Choosing the biaxial strain in the (001) plane for TiPbO4 (Cmmm) to reach a set mean nearest-neighbour distance

This search looks for the biaxial strain in the (001) plane that brings the mean nearest-neighbour distance of TiPbO4 (Cmmm) to 2.007 Å, with a tolerance of 0.002 Å, using PET-MAD-S 1.6 calculations run in UPET. The calculations are restricted to the following settings: -1.2, 0, +1.2 and +2.4 %.

Starting at 0 %, we obtain 1.996 Å.

Because stretching a crystal usually moves its atoms apart, a result that is too low tells us which side of the range to try next. We therefore choose +1.2 % and obtain 2.007 Å.

This is within the tolerance of the target, so the search ends here.